Question: at which biaxial strain in the (001) plane does HfGeN2O (Cc) reach a mean nearest-neighbour distance of 1.8178 Å, to within 0.0004 Å? The answer comes from HSE06 calculations run in VASP 6.6.1. Keep in mind that results exist only at -1.5, -1, -0.5 and 0 %.

We start at -1.5 %, which gives 1.8096 Å.

The value so far is too low. Since stretching a crystal usually moves its atoms apart, the next setting to try is -1 %, which gives 1.8124 Å.

A linear estimate from the last two runs points to about -0.04 %. We use 0 %, the closest setting available, and get 1.8180 Å.

That result is within the tolerance, which ends the search.